Which of these 9 crystals of space group P4/mmm has a transverse speed of sound of 5.50 km/s, within 0.08 km/s? To find out, I calculate the transverse speed of sound for one candidate at a time with MACE-MPA-0 in MACE. Below, each candidate is listed with its mean atomic mass, which was known beforehand.

\begin{tabular}{lr}
\hline
candidate & mean atomic mass (u) \\
\hline
TiAl & 37 \\
Ba2ZrTiO6 & 51 \\
SrCaCu2O4 & 40 \\
FeCu & 60 \\
HfAl2SnO6 & 45 \\
TiVB2 & 30 \\
Nb2CuRu & 88 \\
Ta3Co2Cu & 121 \\
HfAlCo2 & 81 \\
\hline
\end{tabular}

The choice was guided by earlier results for crystals of space group P4/mmm, where those with a higher mean atomic mass mostly had a lower transverse speed of sound. The first calculation, for Ba2ZrTiO6, gave 3.92 km/s. Too low, so the search moved to a lower mean atomic mass. The next candidate, TiVB2 with 30 u, gave 5.53 km/s. That matches the target of 5.50 km/s within the tolerance, so this is the crystal I was looking for. It took two runs to find it.